In this exercise, the share of Ca replaced by Cd is varied until the maximum zone-centre vibration frequency of CaCN2 (R-3m) equals 2040.7 cm⁻¹ within 2.0 cm⁻¹. The values are calculated with PBEsol using VASP. Only the settings 0, 33.3, 66.7 and 100 % may be used for runs. Intermediate values are not accessible.

The calculation at 33.3 %, our starting point, gives 2070.3 cm⁻¹.

This value is too high. One run alone cannot show which way to go, so we next calculate at 100 %, with the result 2041.9 cm⁻¹. This value is close enough to 2040.7 cm⁻¹, and the search is complete after two runs.